It is asked at which pressure the lattice parameter a of TaCo6Mo (P4/mmm) reaches 5.0609 Å, within 0.0030 Å. The question is answered by calculations with PET-OMat-S in UPET. The settings open to calculation are restricted to 0, 2.5, 5, 7.5 and 10 GPa.

At 0 GPa, the first run yields 5.1137 Å.

The value obtained so far is too high. Since pressure usually shortens the lattice parameters, the next run is made at 2.5 GPa, which gives 5.0946 Å.

A straight line drawn through the last two points meets the target at about 6.9 GPa. The next run is carried out at the nearest available setting, 7.5 GPa, with the result 5.0597 Å.

This is within the tolerance, and the search ends.